Question: which of 14 gallium-doped crystals that contain oxygen has a change in volume per atom of 1.6 %, within 0.2 %? The change in volume per atom is calculated one candidate at a time with MACE-MPA-0 in MACE 0.3.16.

Known distances to the site's neighbours of the candidates, from earlier calculations:

| candidate | crystal structure | defect | mean distance to neighbours (Å) |
|---|---|---|---|
| GeO2 | P4_2/mnm | Ga-doped, cell of 24 atoms | 1.9693 |
| CaSiO3 | P-1 | Ga-doped, cell of 30 atoms | 1.8411 |
| SnSiO4 | C222_1 | Ga-doped, cell of 24 atoms | 1.8450 |
| Si3SnO8 | Immm | Ga-doped, cell of 48 atoms | 1.9755 |
| Si2GeSnO8 | Cmm2 | Ga-doped, cell of 24 atoms | 1.9751 |
| Sr2SnO4 | Cmce | Ga-doped, cell of 28 atoms | 2.0303 |
| Zr3SiO8 | P-43m | Ga-doped, cell of 48 atoms | 1.8854 |
| Zn3CdO4 | Pm | Ga-doped, cell of 32 atoms | 1.8929 |
| SiGeSn2O8 | Cmmm | Ga-doped, cell of 24 atoms | 2.0012 |
| Si3GeO8 | C2/m | Ga-doped, cell of 36 atoms | 1.9462 |
| SrTiO3 | cubic perovskite | Ga-doped, cell of 35 atoms | 1.9939 |
| ZnSnO3 | R3c | Ga-doped, cell of 40 atoms | 1.9569 |
| CdSnO3 | C2/m | Ga-doped, cell of 30 atoms | 1.9066 |
| HfSn3O8 | P2/m | Ga-doped, cell of 24 atoms | 2.0182 |

In earlier results for gallium-doped crystals that contain oxygen, distance to the site's neighbours and change in volume per atom mostly move in opposite directions: a larger distance to the site's neighbours goes with a smaller change in volume per atom. The next candidate is chosen on that basis.

1. Ga-doped Zn3CdO4 is calculated first and gives 0.3 %.
2. Too low. Ga-doped CaSiO3, whose distance to the site's neighbours is 1.8411 Å, is smaller in distance to the site's neighbours and gives 2.9 %.
3. From the last two results on a straight line, the target lies at about 1.8670 Å in distance to the site's neighbours. The run on Ga-doped Zr3SiO8 (1.8854 Å) gives 1.4 %.

The result is close enough to 1.6 %, and the search ends with this crystal.